**Searching among films with (100) faces for a given minimum direct gap**

There are 10 films with (100) faces to choose from. We want one whose minimum direct gap is 4.7 eV, within 0.2 eV, and we calculate one candidate at a time with LDA in GPAW 26.7.0.

The mean nearest-neighbour distance of each candidate has been calculated before. These results are collected below.

| candidate | crystal structure | film | mean nearest-neighbour distance (Å) |
|---|---|---|---|
| HfO2(100) | P4_2/nmc | 7.1 Å | 1.993 |
| HfSnO4(100) | Cmmm | 13.4 Å | 2.005 |
| BeGaAgS3(100) | P-1 | 9.7 Å | 2.154 |
| GaAlP2(100) | Pmn2_1 | 7.7 Å | 2.315 |
| RbGaF4(100) | I-4m2 | 3.7 Å | 2.033 |
| CsPbBr3(100) | I4/mcm | 15.9 Å | 2.995 |
| Li2Bi2Se3S(100) | Imm2 | 11.2 Å | 2.630 |
| In3As2P(100) | C2 | 18.9 Å | 2.547 |
| GaTlSe2(100) | I4/mcm | 11.7 Å | 2.606 |
| MgZnF4(100) | Cmmm | 12.9 Å | 1.939 |

We can make use of earlier results for films with (100) faces. In those, the mean nearest-neighbour distance and the minimum direct gap mostly move in opposite directions, so a larger mean nearest-neighbour distance points to a smaller minimum direct gap.

Our first calculation is for HfO2(100). The minimum direct gap is 3.7 eV. The value is below the target. We therefore choose MgZnF4(100), which has a smaller mean nearest-neighbour distance of 1.939 Å, and obtain 4.6 eV. The result lies within the tolerance, so we have found the crystal we wanted after two runs.